This report covers a search among 12 crystals of space group Pm that contain oxygen for a band gap of 3.8 eV within 0.1 eV. Each candidate is calculated separately with GLLB-SC in GPAW. Prior to these calculations, all structures had been relaxed with r2SCAN. Values of mean atomic mass, available for all candidates, are given in the following table.

| candidate | mean atomic mass (u) |
|---|---|
| Ta2NbVO10 | 47.6 |
| Ta3VO10 | 53.8 |
| MgZn3O4 | 35.6 |
| ZrSiGe2O8 | 32.7 |
| Sc3InO6 | 34.6 |
| Ti3SiO8 | 25.0 |
| ZrTi3O8 | 30.2 |
| HfTi2SiO8 | 35.9 |
| ZrWO5 | 50.7 |
| Ti3GeO8 | 28.7 |
| Si2GeSnO8 | 31.3 |
| HfTi3O8 | 37.5 |

Among crystals of space group Pm that contain oxygen, a higher mean atomic mass has mostly gone with a smaller band gap in earlier results, and the search uses this to choose the next candidate. MgZn3O4 is calculated first and gives 3.0 eV. The result is too low. Ti3GeO8, with a lower mean atomic mass (28.7 u), follows and gives 5.3 eV. A straight line through the two latest points meets the target near a mean atomic mass of 33.2 u, so ZrSiGe2O8 (32.7 u) is chosen. Result: 3.8 eV. The value agrees with 3.8 eV within tolerance, which identifies this crystal as the one being searched for.